**Tuning the minimum optical phonon frequency of TiO2 (I4_1/amd) by strain along [001] under uniaxial stress**

The task is to find the strain along [001] under uniaxial stress at which TiO2 (I4_1/amd) has a minimum optical phonon frequency of 153.75 cm⁻¹, to within 0.60 cm⁻¹. The calculations use LDA in Quantum ESPRESSO. The choice of settings is limited to -2, -1, 0, +1 and +2 %.

We start at 0 % and obtain 152.08 cm⁻¹. Too low, but a single point does not tell the direction. The second run, at +2 %, gives 158.30 cm⁻¹. A straight line through the last two runs reaches the target at about +0.5 %. The nearest available setting is +1 %, which gives 154.96 cm⁻¹. The settings 0 % and +1 % are neighbours, and the target of 153.75 cm⁻¹ lies between their results. Neither result is within the tolerance. The closest is +1 %, with 154.96 cm⁻¹. A straight line between the two results reaches the target at about +0.6 %.